Using PBE in the unnamed plane-wave code, we searched for the thickness of a film with (11-20) faces at which the ionisation energy of AlInP2 (R3m) equalled 5.371 eV within 0.020 eV. Only 4, 8.1, 12.1 and 16.2 Å were open to calculation, so the answer had to be chosen from among these values.

The search started with a run at 12.1 Å, which gave 5.445 eV. The value was too high. Since one run could not tell us the direction, we tried 4 Å next and obtained 5.757 eV.

The result had moved away from the target, so 16.2 Å, on the opposite side, was tried next, with 5.373 eV as the result. The value was within the tolerance of the target, which ended the search.